## Which of the crystals that contain sulfur has the minimum direct gap we want?

We search 16 crystals that contain sulfur for one with a minimum direct gap of 0.54 eV, allowing 0.05 eV either way. Each candidate is calculated on its own, with PBE+D3 in SIESTA. The crystal structures themselves come from an earlier relaxation with PBE+D3(BJ), a separate method.

Before we start, the table shows the known mean atomic mass of every candidate.

```
candidate	mean atomic mass (u)
AlInS3 (Cm)	47.60
Ga4TeSe2S (R3m)	74.56
GaS (R-3m)	50.89
Ga5InSe4S2 (Cm)	70.29
Hg3SeS2 (C2)	124.14
Ga8Te3Se3S2 (Pm)	77.60
In2SeS (P3m1)	85.17
K4PbCS (R3m)	58.24
Ga8Se7S (P3m1)	71.42
BiSCl (Pnma)	92.16
InS (P6_3/mmc)	73.44
Ga6In2Se5S3 (P3m1)	71.19
SbAsTe2S (R3m)	96.79
Sb2Te2S (R3m)	106.16
Ga3InS4 (P3m1)	56.53
GaIn3S4 (Cm)	67.80
```

To choose well, we use what earlier results show for crystals that contain sulfur, namely that a higher mean atomic mass mostly comes with a smaller minimum direct gap.

For GaIn3S4, the first one we try, the minimum direct gap is 0.90 eV. Too high. So we look for a higher mean atomic mass and choose In2SeS, at 85.17 u. Its result is 0.57 eV. We have found our crystal, so the search is finished.